Target: in-plane stress of -0.77 GPa for Te (P3_121), within 0.10 GPa. Setting to vary: biaxial strain in the (0001) plane. Calculations with PBE+D3(BJ) in Quantum ESPRESSO 7.5. The available settings are -3, -1.5, +1.5 and +3 %. Nothing in between can be run.

First run at +1.5 %: 0.61 GPa.
-3 % is next, because more stretching needs more tensile stress and the value so far is too high. It gives -1.63 GPa.
From a straight line through the last two results: about -1.3 %. Nearest setting, -1.5 %, gives -0.74 GPa.
That is within the tolerance. We stop here.

Here are the runs in the order they were done.

| strain (%) | in-plane stress (GPa) |
|---|---|
| 1.5 | 0.61 |
| -3 | -1.63 |
| -1.5 | -0.74 |